# Status of the search among crystals of space group Ima2 that contain arsenic for a wanted band gap

My aim is a crystal among 11 crystals of space group Ima2 that contain arsenic with a band gap of 0.22 eV, give or take 0.04 eV. I run PBEsol calculations in VASP for one candidate after another.

For each candidate, the formation energy from earlier calculations is listed below.

```
candidate    formation energy (eV/atom)
Al3InSbAs3                        -0.27
GaInAsP                           -0.24
GaInSbAs                          -0.13
GaB3SbAs3                          0.20
Cs2SiAsP                          -0.50
Al3GaSbAs3                        -0.30
Ga2AsP                            -0.35
AlInSbAs                          -0.16
AlGa2InAsP3                       -0.35
Al3BSbAs3                         -0.09
Al2AsP                            -0.50
```

Earlier results for crystals of space group Ima2 that contain arsenic indicate that the band gap tends to be smaller when the formation energy is higher, so I chose candidates with this in mind.

I started with GaInSbAs. Its band gap comes out as 0.00 eV. The value is too low. So the next pick is GaInAsP, whose formation energy is lower, at -0.24 eV/atom. It gives 0.25 eV. This crystal is the one that matches the target of 0.22 eV, so the search is complete.